Target: a work function of 3.97 eV (tolerance 0.01 eV) for TaSiC2 (P3m1), adjusted through the thickness of a film with (11-20) faces. Method: PBE, VASP 6.6.1. The computed settings are restricted to 4.8, 6.4, 8 and 9.7 Å.

The first run, at 6.4 Å, gives 4.12 eV.

Too high. With only one run, the direction is unknown, so 8 Å was tried next. The result is 4.07 eV.

The value approached the target but did not reach it. The next run, at 9.7 Å, yields 3.97 eV.

With this result inside the tolerance, the search is complete. It required three runs.

Table of all runs, in order of execution:

\begin{tabular}{lr}
\hline
thickness (Å) & work function (eV) \\
\hline
6.4 & 4.12 \\
8 & 4.07 \\
9.7 & 3.97 \\
\hline
\end{tabular}